Finding the thickness of a film with (010) faces that gives WMo (Pmm2) its wanted surface energy

For WMo (Pmm2), we search for the thickness of a film with (010) faces that brings the surface energy to 3.331 J/m², within 0.004 J/m². Each run uses PBEsol in VASP 6.6.1. The available runs use 6.7, 11.1, 15.6 and 20 Å, and nothing lies in between.

A first run at 6.7 Å returns 3.411 J/m².

The search starts at the end of the available range, but the value there is too high. As a result, every remaining candidate lies on one side, and 11.1 Å comes next. It yields 3.345 J/m².

Still not far enough, so the search moves further to 20 Å, which gives 3.321 J/m².

The runs at 11.1 Å and 20 Å enclose the target. A run at 15.6 Å, in between, yields 3.331 J/m².

With this value inside the tolerance, no further run is needed.

The table below lists every run described above, in the order in which we make them.

| thickness (Å) | surface energy (J/m²) |
|---|---|
| 6.7 | 3.411 |
| 11.1 | 3.345 |
| 20 | 3.321 |
| 15.6 | 3.331 |